Which biaxial strain in the (001) plane gives Nb3W4Mo (Cmm2) a volume per atom of 17.42 Å³, to within 0.03 Å³? Calculations with vdW-DF in SIESTA are used to find out. Consider only -2, -1, 0, +1 and +2 %, since runs at any other setting are not possible here.

A first calculation at 0 % gives 17.25 Å³.

The value so far is too low. Since stretching a crystal usually gives it more volume, the next setting is +2 %. It gives 17.59 Å³.

Drawing a straight line through the last two results puts the target near +1.0 %. The closest setting available is +1 %. It gives 17.42 Å³.

The target is met at +1 %, where the calculation gives 17.42 Å³. This required three runs.